Worked example: the biaxial strain in the (001) plane at which Hf2Nb2CN3 (Pm) reaches a given volume per atom

Here the biaxial strain in the (001) plane is varied until the volume per atom of Hf2Nb2CN3 (Pm) lies within 0.020 Å³ of 11.261 Å³. Every run uses r2SCAN and the program VASP. The settings at which a run can be made are -0.75, 0, +0.75 and +1.5 %, and none besides.

The opening run is made at 0 %, and it returns 11.383 Å³.

It is known that stretching a crystal usually gives it more volume. With the present result too high, that points us towards -0.75 %, and the calculation there gives 11.274 Å³. The value is now close enough to 11.261 Å³, and no further runs are needed.